# Which strain along [100] under uniaxial stress gives BeO (P4_2/mnm) the band gap we want

At what strain along [100] under uniaxial stress does BeO (P4_2/mnm) reach a band gap of 9.27 eV, to within 0.01 eV? I run HSE06 calculations in VASP to answer that. I can run the calculations at -3, -2, -1 and 0 % and at no other settings.

The first run, at 0 %, gives 9.18 eV.
A value below the target came from the very first run, which used an extreme setting. Only the settings on the opposite side are left, and -2 % is tried next, giving 9.25 eV.
The linear estimate from the last two runs puts the target at about -2.6 %. At -3 %, the closest setting I can use, the value is 9.28 eV.
It falls within the tolerance, which ends the search after three runs.